**Finding the shear strain between [1-100] and [11-20] that gives WMoSeS3 (P3m1) a chosen mean nearest-neighbour distance**

Goal: a mean nearest-neighbour distance of 2.408 Å for WMoSeS3 (P3m1), within 0.001 Å, by choosing the shear strain between [1-100] and [11-20]. Method: PBE+D3(BJ), run in VASP 6.6.1. Only the settings 0, +2.25, +4.5 and +6.75 % are open to us.

The search starts at +2.25 %, which gives 2.417 Å.

This value is too high. One run does not show which way to go. So a second run is made at +6.75 %, and it gives 2.401 Å.

Fitting a straight line to the last two runs gives about +4.8 %. So the next run is at +4.5 %. It gives 2.409 Å.

The result is close enough to 2.408 Å. The search is complete after three runs.